The effective hole mass of SrLi2SnS4 (I-42m) is to be brought to 0.798 mₑ (tolerance 0.004 mₑ) by varying the pressure. Each run uses optB88-vdW in CP2K. Available settings for the runs: 0, 1, 2 and 3 GPa. No other values can be run.

Starting at 0 GPa, the result is 0.858 mₑ.

The starting setting was the end of the available range, and its value was too high. The search can move in one direction only. Next: 2 GPa, giving 0.799 mₑ.

The target was 0.798 mₑ, and this result is within tolerance. Done.